Picking one of the crystals that contain cobalt by its transverse speed of sound

Here is our question. Which of 11 crystals that contain cobalt has a transverse speed of sound of 2.839 km/s, within 0.030 km/s? We calculate the transverse speed of sound for one candidate at a time, using EAM in LAMMPS. Before we start, let us look at what is known. Earlier calculations provide the mean nearest-neighbour distance of each candidate. The table lists them.

| candidate | structure | mean nearest-neighbour distance (Å) |
|---|---|---|
| Fe6Co | C2/m | 2.467 |
| CoAg3 | Pmm2 | 2.778 |
| TaCo6Mo | P4/mmm | 2.583 |
| Fe4CoPd5 | P4/mmm | 2.647 |
| Fe9CoPd2 | P4/mmm | 2.491 |
| CoNiPt | P3m1 | 2.517 |
| CoNiPd2 | P2/m | 2.639 |
| FeCo2Ni | P-6m2 | 2.505 |
| Co4Ag | C2 | 2.507 |
| Fe2CoNi2 | R3m | 2.507 |
| Co3Ni3Pt | R3m | 2.495 |

We can use earlier results for crystals that contain cobalt. In these, a larger mean nearest-neighbour distance usually comes with a lower transverse speed of sound. So the mean nearest-neighbour distance helps us choose.

Our first choice is CoAg3. For it we obtain 1.989 km/s. The target is higher than this. We move to a crystal with a smaller mean nearest-neighbour distance. That is CoNiPt, at 2.517 Å. The result is 2.019 km/s. This falls short of the target. Next we look for a smaller mean nearest-neighbour distance. We take Fe6Co, whose mean nearest-neighbour distance is 2.467 Å. It yields 3.109 km/s. A linear estimate from the last two results places the target near a mean nearest-neighbour distance of 2.479 Å. The closest remaining candidate is Fe9CoPd2, at 2.491 Å, giving 2.829 km/s. This is the crystal we were looking for. The search stops here.